Finding the pressure that gives Si3Ge2SnC2 (Cmm2) a chosen volume per atom

The question here is at which pressure the volume per atom of Si3Ge2SnC2 (Cmm2) reaches 15.30 Å³, to within 0.05 Å³. We answer it with r2SCAN calculations in VASP 6.6.1. Only a fixed set of settings is available for the runs, namely 0, 2.5, 5 and 7.5 GPa.

To start, we try 2.5 GPa, which gives 15.92 Å³.

The result so far is too high. Since pressure lowers the volume per atom, the next setting should lie on the side that corrects this, so we ran 7.5 GPa, which gave 15.32 Å³.

That is close enough to the target of 15.30 Å³, and no further runs were needed. In total the search took two runs.